Calculations with TASK in GPAW are used to find the pressure at which the band gap of AuCl3 (P2_1/c) equals 1.36 eV to within 0.01 eV. Relaxed structures were taken from a prior step with r2SCAN+D3(BJ). Within this work, runs are possible at 0, 2, 4 and 8 GPa and at no other settings.

With 0 GPa as the first setting, the result is 1.60 eV. A value that is too high at an end of the range leaves just one direction to go. So the search moves to 4 GPa. This run gives 1.48 eV. From a straight line through the last two points, about 8.0 GPa should reach the target. Running at the nearest setting, 8 GPa, gives 1.37 eV. The tolerance is satisfied at this point, which concludes the search.